At which biaxial strain in the (11-20) plane does the in-plane stress of GaSe (P-6m2) reach 1.239 GPa, within 0.100 GPa? We answer this with PET-MAD-S 1.6+D3(BJ) calculations in UPET 0.3.1. We can only run the calculations at -2, -1, +1 and +2 %.

The search opens with a run at +1 %, which gives 0.695 GPa.

So far the result is too low. We know that more stretching needs more tensile stress, so the next run uses +2 %. It gives 1.280 GPa. The result matches the target within the tolerance, so we stop here.